# Selecting among crystals of three elements by formation energy

Which of 8 crystals of three elements has a formation energy of -0.4792 eV/atom, within 0.0600 eV/atom? To answer this, the candidates are calculated one at a time with MACE-MPA-0 in MACE.

Below, the mean nearest-neighbour distance of each candidate is given. All values stem from earlier calculations.

```
candidate              mean nearest-neighbour distance (Å)
CuAu2Sn3 (P6_3/mmc)                                 2.7325
Al2GaSb3 (Cc)                                       2.6839
Si3SnO8 (Immm)                                      1.8123
GaIn2As3 (P3m1)                                     2.5870
AlAgGe (half-Heusler)                               2.6838
Al2B3P5 (R3m)                                       2.0366
Ca3SiO (Pm-3m)                                      2.5807
Ti6Si2B (P-62m)                                     2.4993
```

Earlier results for crystals of three elements show that those with a larger mean nearest-neighbour distance mostly have a higher formation energy. This guides the choice.

Ca3SiO is the first candidate. Its formation energy is -1.5334 eV/atom.

Since this is too low, CuAu2Sn3 is chosen next. Its mean nearest-neighbour distance, 2.7325 Å, is larger. It gives -0.1415 eV/atom.

By a linear estimate, the target needs a mean nearest-neighbour distance of about 2.6957 Å. Among the remaining crystals, Al2GaSb3 is closest (2.6839 Å). It gives -0.1695 eV/atom.

The value is too high. So the search moves to a smaller mean nearest-neighbour distance. The next candidate is GaIn2As3 (2.5870 Å), which gives -0.2568 eV/atom.

The search ended without a match. From the results so far and the search rule, the wanted crystal should have a mean nearest-neighbour distance between 2.5807 Å and 2.5870 Å. None of the untried candidates lies in that range. The closest result was that of GaIn2As3, with -0.2568 eV/atom.